**The hunt through crystals of two elements for a given minimum direct gap**

Among 12 crystals of two elements, we look for one whose minimum direct gap is 3.86 eV, give or take 0.10 eV, using revPBE in FLEUR MaX-R8.1 to calculate one candidate after another. These calculations start from structures that had already been relaxed with r2SCAN. The following table lists the known mean atomic mass of each candidate.

\begin{tabular}{lrr}
\hline
candidate & structure & mean atomic mass (u) \\
\hline
BaSe & rock salt & 108 \\
LaI3 & P6\_3/m & 130 \\
PbSe & rock salt & 143 \\
SrSe & rock salt & 83 \\
CuI & zinc blende & 95 \\
LaBr3 & P6\_3/m & 95 \\
CdTe & zinc blende & 120 \\
CuBr & zinc blende & 72 \\
Rb2Se & antifluorite & 83 \\
Rb2S & antifluorite & 68 \\
Rb2Te & antifluorite & 100 \\
MgS & rock salt & 28 \\
\hline
\end{tabular}

Within crystals of two elements, earlier results link a higher mean atomic mass to a smaller minimum direct gap in most cases. That link steers the choice.

Calculated first, Rb2S yields a minimum direct gap of 2.61 eV.

The result lies below the target. We move to a crystal with a lower mean atomic mass, MgS (28 u), and get 3.90 eV.

The value lies within the tolerance, which makes this crystal the answer to the search.